Goal: one of 10 crystals of space group R3m with a maximum zone-centre phonon frequency without LO shift of 268.82 cm⁻¹, within 4.00 cm⁻¹. Candidates are calculated singly with LDA in CP2K. The table gives the mean nearest-neighbour distance of each candidate, taken from earlier calculations.

\begin{tabular}{lr}
\hline
candidate & mean nearest-neighbour distance (Å) \\
\hline
MoAsBr & 2.542 \\
SnPbTeS & 2.949 \\
GaBAsN & 1.780 \\
InS & 2.504 \\
YBiSe2S & 2.753 \\
InTe & 2.787 \\
Sc2Te2Se & 2.743 \\
GeBi2Te2S2 & 2.850 \\
Bi2Te2S & 2.957 \\
Hg5Se2S3 & 2.546 \\
\hline
\end{tabular}

In earlier results for crystals of space group R3m, the maximum zone-centre phonon frequency without LO shift mostly went down when the mean nearest-neighbour distance went up. This guides the search.

The search begins with Bi2Te2S. Its maximum zone-centre phonon frequency without LO shift is 199.21 cm⁻¹.

That is too low, so I take a crystal with a smaller mean nearest-neighbour distance next: GeBi2Te2S2, whose mean nearest-neighbour distance is 2.850 Å. It gives 241.28 cm⁻¹.

From the last two results, a linear estimate puts the target at a mean nearest-neighbour distance of about 2.780 Å. Among the remaining crystals, InTe is closest with 2.787 Å. It gives 208.06 cm⁻¹.

The result for InTe moved away from the target, against the rule of thumb, so the mean nearest-neighbour distance is not all that counts. I continue the search. Being too low, this calls for a candidate with a mean nearest-neighbour distance that is smaller. YBiSe2S, at 2.753 Å, gives 259.96 cm⁻¹.

Since this falls short, the next candidate should have a smaller mean nearest-neighbour distance. I choose Sc2Te2Se, at 2.743 Å, and get 267.27 cm⁻¹.

This crystal meets the target, and I end the search.